At which pressure does the volume per atom of ScAlIn4N6 (P3m1) reach 13.492 Å³, within 0.070 Å³? Calculations with PBEsol in Quantum ESPRESSO answer this. At settings other than 0, 5, 10, 15 and 20 GPa, no runs can be done.

With 0 GPa as the starting point, the value is 14.357 Å³.

It is known that pressure lowers the volume per atom. With the current value too high, that points to 10 GPa, and the run there gives 13.520 Å³.

The target of 13.492 Å³ is met within the tolerance, and the search is complete after two runs.